# Pressure as a control parameter for the lattice parameter c of GaBN2 (P-62m)

For GaBN2 (P-62m), the pressure required to bring the lattice parameter c to 6.1479 Å, within 0.0100 Å, was established by a series of r2SCAN+rVV10 calculations with VASP 6.6.1. Only the settings 0, 0.5, 1 and 2 GPa could be sampled in the calculations.

The search was started at 0 GPa, where 6.4071 Å was found.

The value obtained so far was too high. Since pressure usually shortens the lattice parameters, the search moved to 0.5 GPa, which gave 6.3430 Å.

A straight line through the last two runs reaches the target at about 2.02 GPa. The nearest available setting, 2 GPa, gave 6.1542 Å.

The target of 6.1479 Å is thus met within the tolerance, and the search was concluded after three runs.